Our aim was to tune the biaxial strain in the (001) plane until the volume per atom of GaInTl2Se4 (P2/m) came within 0.020 Å³ of 25.086 Å³. All runs were done in GPAW with PBEsol. Only the settings 0, +0.5, +1 and +1.5 % were possible for the runs.

The first run, at 0 %, gives 24.942 Å³. Since stretching a crystal usually gives it more volume and our value was too low, it made sense to try +0.5 % next. That run gave 25.097 Å³. The result at +0.5 %, 25.097 Å³, is within the tolerance, so +0.5 % is our answer. The search took two runs.